This search goes through 12 crystals that contain selenium until one reaches a band gap of 2.7 eV within 0.1 eV. Calculations use HSE06 in VASP 6.6.1, one candidate at a time. Structure relaxation was done earlier, with PBEsol.

The mean atomic mass is available for each candidate beforehand:

| candidate | structure | mean atomic mass (u) |
|---|---|---|
| Mg5SeS4 | R3m | 32.87 |
| Na4SeS | P4/mmm | 33.83 |
| Y2GaInSe6 | P-6m2 | 83.62 |
| Cd3SeS2 | P3m1 | 80.05 |
| LiSbSe2 | I4_1/amd | 71.66 |
| Ti2SeN2 | Cmc2_1 | 40.54 |
| WSe3 | P4/nmm | 105.19 |
| In2SeS | Pmn2_1 | 85.17 |
| Cd3TeSe2 | I4/mmm | 103.80 |
| In2HgSe4 | I-4 | 106.59 |
| MgSe | rock salt | 51.64 |
| MgCdSeS | Pmm2 | 61.94 |

Earlier results for crystals that contain selenium show that those with a higher mean atomic mass mostly have a smaller band gap. This guides the choice of the next candidate.

First, Mg5SeS4 is calculated, giving a band gap of 3.8 eV. The result is above the target. We move to a higher mean atomic mass and try MgSe (51.64 u), which gives 2.7 eV. This is the crystal the search was looking for.